### Screening crystals of four elements for a prescribed transverse speed of sound

We search 14 crystals of four elements for a transverse speed of sound of 4.185 km/s within 0.100 km/s. The transverse speed of sound of each candidate is calculated separately with r2SCAN in the unnamed plane-wave code.

Previous calculations give the mean nearest-neighbour distance of all candidates. They are shown in the following table.

```
candidate           mean nearest-neighbour distance (Å)
Li2Zn2AsP (P-4m2)                                2.4988
Li2TaNbO6 (R-3)                                  1.9834
Sr2FeBiO6 (Fm-3m)                                2.1679
Zn2SiGeAs4 (I-4)                                 2.3982
Hf2TaC2N (P-3m1)                                 2.2580
Ba2LiReO6 (Fm-3m)                                2.1096
Zr2TiTaN4 (P4/mmm)                               2.2300
AlIn3Sb3P (R3m)                                  2.6000
Li2NbVO6 (R-3)                                   1.9053
CdCu2SnTe4 (Aem2)                                2.6211
Zn3SiGe2P6 (C2)                                  2.3114
Al2InFe3Co6 (Immm)                               2.4373
MgGaInSe4 (R3m)                                  2.5237
TiTaSi2Ge2 (F222)                                2.5732
```

Earlier results are available for crystals of four elements. They show that the transverse speed of sound mostly falls as the mean nearest-neighbour distance rises, so a larger mean nearest-neighbour distance points to a lower transverse speed of sound. This guides the selection.

1. Candidate 1 is Al2InFe3Co6. Its transverse speed of sound is 3.572 km/s.
2. This result is too low, so the next candidate should have a smaller mean nearest-neighbour distance. It is Zn3SiGe2P6, with a mean nearest-neighbour distance of 2.3114 Å, and gives 3.781 km/s.
3. Drawing a straight line through the last two results gives a mean nearest-neighbour distance near 2.0680 Å. Ba2LiReO6, with a mean nearest-neighbour distance of 2.1096 Å, is the nearest candidate left and yields 2.643 km/s.
4. Against expectation, the result for Ba2LiReO6 is further from the target. The mean nearest-neighbour distance gives only a rough guide. Since the value is too low, Li2NbVO6 is taken next for its smaller mean nearest-neighbour distance of 1.9053 Å. The result is 5.093 km/s.
5. The last two results, joined by a straight line, point to a mean nearest-neighbour distance of about 1.9810 Å. Li2TaNbO6 is nearest among those left (1.9834 Å) and gives 4.206 km/s.

The crystal therefore meets the target. No further candidates were examined.